## A search through crystals that contain fluorine for a given volume per atom

The task is to find a crystal among 9 crystals that contain fluorine whose volume per atom is 21.66 Å³. A deviation of 0.30 Å³ is allowed. We calculate one candidate after another with PBE+D3(BJ) in VASP 6.6.1.

The table below lists the candidates with their known mean atomic mass.

| candidate | structure | mean atomic mass (u) |
|---|---|---|
| ZrF | R-3m | 55 |
| VOF3 | P-42_1m | 25 |
| YF3 | Immm | 36 |
| InH4NF4 | I4/mcm | 21 |
| SnBiF | P3m1 | 116 |
| KNaF2 | R-3m | 25 |
| TaSbAs2F2 | P-6m2 | 82 |
| SiGeN2F2 | Cmmm | 28 |
| VOF3 | P2_1/c | 25 |

For crystals that contain fluorine, earlier results link two properties. A higher mean atomic mass mostly comes with a larger volume per atom. We pick candidates with this in mind.

SiGeN2F2 is calculated first. Its volume per atom is 10.23 Å³. The result is below the target. The next candidate should have a higher mean atomic mass. We take SnBiF, whose mean atomic mass is 116 u. It gives 21.66 Å³. The tolerance is met. We have found the crystal we were looking for.